The search covers 11 crystals of three elements, with a target elastic constant C12 of 85 GPa and a tolerance of 5 GPa. The elastic constant C12 of one candidate at a time is calculated with PET-OMat-S in UPET 0.3.1.

Earlier calculations give the following values of volume per atom for the candidates.

| candidate | structure | volume per atom (Å³) |
|---|---|---|
| NbAlC2 | P6_3mc | 13.348 |
| ZnSiS3 | R3c | 17.311 |
| Ti2CuRh | P4/mmm | 14.727 |
| Hf6Ga2Mo | P-62m | 20.251 |
| SrCaS2 | P4/mmm | 25.711 |
| CrW2O9 | P4/mmm | 14.038 |
| Al4As3P | P-43m | 22.844 |
| Mn3Fe3Pt2 | P-4m2 | 12.944 |
| ZnHgS2 | P3m1 | 23.418 |
| FeNi2Pt | P-3m1 | 12.537 |
| Hf2WC3 | I4/mmm | 11.739 |

In earlier results for crystals of three elements, the elastic constant C12 is mostly lower when the volume per atom is larger. This relation is used to select the next candidate.

For Al4As3P, the first candidate, the elastic constant C12 comes out as 52 GPa.

Too low. Moving to a smaller volume per atom, the next candidate is Hf6Ga2Mo (20.251 Å³), with a result of 84 GPa.

This matches the target within the tolerance, so this crystal is the one sought.